**A search over crystals that contain selenium for a set band gap**

This example searches among 10 crystals that contain selenium. The goal is a band gap of 1.5 eV, within 0.1 eV. Each run calculates one candidate with HLE16 in VASP 6.6.1. All structures were first relaxed. This was done with r2SCAN.

The mean atomic mass is known in advance for each crystal. Here are the values.

```
candidate         mean atomic mass (u)
BaSe3 (P-42_1m)                   93.6
Mg3SeS2 (Cmcm)                    36.0
AlAgSe2 (I-42d)                   73.2
Mg6SeS5 (P-62m)                   32.1
MgZn3SeS3 (P3m1)                  49.4
Mg6Se5S (P-62m)                   47.7
Zn3CdSeS3 (P3m1)                  60.5
Mg3ZnSe4 (P-43m)                  56.8
BaSe3 (Cmcm)                      93.6
Ta2Se5 (C2/c)                    108.1
```

What do earlier results tell us? For crystals that contain selenium, the band gap is mostly smaller when the mean atomic mass is higher. We pick candidates with this in mind. We start with Mg6SeS5. The result is 4.0 eV. We are too high. A crystal with a higher mean atomic mass should help. BaSe3 (P-42_1m) has 93.6 u and gives 1.5 eV. This crystal meets the target of 1.5 eV. We stop after two runs.